Let's search 8 films with (10-10) faces that contain tellurium for one whose ionisation energy comes to 5.53 eV, within 0.03 eV, calculating one candidate at a time with r2SCAN in VASP 6.6.1.

The table below lists the mean nearest-neighbour distance of each candidate, known from earlier calculations.

```
candidate           crystal structure    film  mean nearest-neighbour distance (Å)
Cd3TeSe2(10-10)                P6_3mc   3.8 Å                                 2.62
Pb6Te5Se(10-10)                 P-3m1   7.8 Å                                 3.01
ZnTe(10-10)                    P6_3mc   3.7 Å                                 2.57
CdTe(10-10)                  wurtzite  11.9 Å                                 2.79
MgTe(10-10)                    P6_422  14.2 Å                                 2.77
HgTe(10-10)                  wurtzite   4.0 Å                                 2.78
NaLaTe2(10-10)                   R-3m   5.3 Å                                 3.05
Mg3Zn2CdTe6(10-10)               P31m  20.1 Å                                 2.69
```

We can lean on earlier results here. For films with (10-10) faces that contain tellurium, a larger mean nearest-neighbour distance mostly comes with a lower ionisation energy.

We start with ZnTe(10-10), whose ionisation energy comes out as 5.67 eV. The result exceeds the target, and the search turns to a larger mean nearest-neighbour distance. The choice is Cd3TeSe2(10-10), at 2.62 Å, which yields 5.55 eV. This is the crystal that meets 5.53 eV, and we stop.